## Mean nearest-neighbour distance of NbW2Mo (Pmmm) as a function of shear strain between [100] and [001]

Using UPET with PET-OMat-S, we search for the shear strain between [100] and [001] that brings the mean nearest-neighbour distance of NbW2Mo (Pmmm) to 2.773 Å within 0.001 Å. Calculations are available only at 0, +1.12, +2.25 and +3.38 %.

We begin at +2.25 % and obtain 2.755 Å.

Too low, but the trend is not yet known. A second run at 0 % yields 2.773 Å. The result lies within tolerance, so the search stops after two runs.